Among 10 crystals with the rutile structure, one with a maximum zone-centre phonon frequency without LO shift of 956.52 cm⁻¹ (tolerance 20.00 cm⁻¹) is sought. Candidates are calculated one after the other with SevenNet-0 in SevenNet 0.13.0. The table below gives the volume per atom of the candidates, as obtained in earlier calculations.

| candidate | volume per atom (Å³) |
|---|---|
| FeF2 | 12.79 |
| TaO2 | 11.98 |
| TiO2 | 10.70 |
| PdF2 | 14.28 |
| MnF2 | 13.79 |
| NiF2 | 11.48 |
| SiO2 | 8.03 |
| IrO2 | 11.00 |
| GeO2 | 9.75 |
| SnO2 | 12.60 |

The choice of candidates is guided by earlier results for crystals with the rutile structure, in which a larger volume per atom mostly came with a lower maximum zone-centre phonon frequency without LO shift.

For SnO2, the first crystal calculated, the result is 698.98 cm⁻¹.

That is below the target, so we choose GeO2, whose volume per atom of 9.75 Å³ is smaller. It gives 775.76 cm⁻¹.

Since the value is too low, the next candidate is SiO2, with a smaller volume per atom of 8.03 Å³. Its result is 963.97 cm⁻¹.

It matches the target of 956.52 cm⁻¹ within the tolerance, and the search stops after three runs.